Screening crystals of space group C2/m that contain oxygen for a chosen minimum direct gap

The search covers 10 crystals of space group C2/m that contain oxygen, looking for a minimum direct gap of 3.6 eV within 0.1 eV, and each candidate is calculated individually with revTPSS in VASP 6.6.1. The geometries used here come from an earlier relaxation with r2SCAN. The table below gives the mean atomic mass of each candidate, which is already available.

```
candidate   mean atomic mass (u)
HfSi3O8                     32.6
CdCu2SnO4                   52.8
In2O3                       55.5
Zr3Hf2O10                   52.7
Al2O3                       20.4
Ga2O3                       37.5
HfSn3O8                     55.2
InCu7O4                     52.0
CrPb2O5                     68.3
Ga2In2GeO8                  43.8
```

Earlier results for crystals of space group C2/m that contain oxygen show that those with a higher mean atomic mass mostly have a smaller minimum direct gap, which helps guide the choice of the next candidate.

1. The first candidate is Ga2In2GeO8, and its minimum direct gap comes out at 1.7 eV.
2. The value falls short, so the next choice is Al2O3, whose mean atomic mass of 20.4 u is lower. Its result is 5.1 eV.
3. A straight line through the last two results puts the target at a mean atomic mass of about 30.7 u. Of the remaining candidates, HfSi3O8 comes closest at 32.6 u, and it gives 3.6 eV.

This crystal fits the requirement, so no further candidates need to be checked.